**Searching films with (100) faces for a target ionisation energy**

We look among 13 films with (100) faces for an ionisation energy of 4.965 eV, within 0.100 eV. The ionisation energy is computed for a single candidate at a time, using WC in GPAW. The structures themselves were not relaxed here. That was done before, with r2SCAN.

The band gap of every candidate is already known from earlier calculations. Here they are.

| candidate | crystal structure | film | band gap (eV) |
|---|---|---|---|
| Cd3TeSeS(100) | Imm2 | 8.7 Å | 1.14 |
| Ga2In3As5(100) | Imm2 | 8.4 Å | 1.07 |
| SiGe(100) | Ama2 | 9.8 Å, H-capped | 0.99 |
| PbSbS2Br(100) | C2/m | 6.8 Å | 0.22 |
| Ga5As2P3(100) | C2 | 17.5 Å | 1.05 |
| TiWO5(100) | Pmn2_1 | 5.7 Å | 1.51 |
| AlInAsP(100) | Pmn2_1 | 8.2 Å | 1.37 |
| Cd2TeSe(100) | P4/nmm | 8.3 Å | 0.98 |
| Ga5Sb3As2(100) | Imm2 | 8.4 Å | 0.82 |
| Ga3In2Sb5(100) | Imm2 | 6.7 Å | 0.24 |
| Al4InSb4P(100) | I-4 | 9.6 Å | 0.52 |
| TiO2(100) | rutile | 11.5 Å | 2.07 |
| Pb4Te3S(100) | C2/m | 21.8 Å | 0.71 |

The choice follows a trend seen in earlier results for films with (100) faces. In these crystals, the ionisation energy mostly rises with the band gap. A larger band gap usually means a higher ionisation energy. AlInAsP(100) comes first. It gives 5.405 eV. The result is above the target. We turn to a crystal with a smaller band gap: Cd3TeSeS(100), at 1.14 eV. Its result is 5.440 eV. Against expectation, Cd3TeSeS(100) moved the value away from the target. The band gap is only part of the story. We keep looking. To bring the value down, we need a smaller band gap. Ga5Sb3As2(100) has 0.82 eV and gives 4.622 eV. A linear estimate points to a band gap near 0.95 eV. The nearest remaining candidate is Cd2TeSe(100), with 0.98 eV. Its result is 4.856 eV. Draw a straight line through the last two points. It reaches the target at a band gap of roughly 1.05 eV. Ga5As2P3(100), at 1.05 eV, is the closest match left. It gives 4.760 eV. The rule of thumb fails for Ga5As2P3(100). Its result lies further off. Clearly the band gap is not the only factor, so the search goes on. To bring the value up, we need a larger band gap. Ga2In3As5(100) has 1.07 eV and gives 4.904 eV. So the search has found its crystal. It took six runs.